Screening crystals that contain calcium for a target formation energy

Which of 15 crystals that contain calcium has a formation energy of -3.37 eV/atom, within 0.10 eV/atom? The candidates were calculated one at a time with PBEsol in GPAW to answer this.

Known values of the mean atomic mass for all candidates are collected in the following table.

| candidate | structure | mean atomic mass (u) |
|---|---|---|
| Ca2ZnAg | Amm2 | 63.4 |
| Ca4Li2ZnCd | R-3m | 44.0 |
| Sr2Ca2SiGe | Pmn2_1 | 59.4 |
| Ca2Si2As3Br3 | Cm | 60.1 |
| CaBe2P2 | P-3m1 | 24.0 |
| Ca2BeF6 | Immm | 22.6 |
| Ca2YTaF12 | C222 | 36.1 |
| CaIr2 | cubic Laves | 141.5 |
| CaFePbBiO6 | F-43m | 60.8 |
| CaHf4O8 | R-3m | 67.8 |
| Ca3Nb2SnO9 | P-3m1 | 37.9 |
| CaTa2Pb2 | P4/nmm | 163.3 |
| Ca3PCl3 | Pm-3m | 36.8 |
| CaCdPtSn | Amm2 | 116.6 |
| BaCaZrHfO6 | I-4 | 54.3 |

Since earlier results for crystals that contain calcium mostly pair a higher mean atomic mass with a higher formation energy, candidates were chosen with this in mind.

1. Starting with CaFePbBiO6, the calculation yields -1.41 eV/atom.
2. To bring the value down, the search moves to a lower mean atomic mass and takes Ca2BeF6 (22.6 u), which gives -3.36 eV/atom.

That matches -3.37 eV/atom within the tolerance, so this crystal is the one being looked for.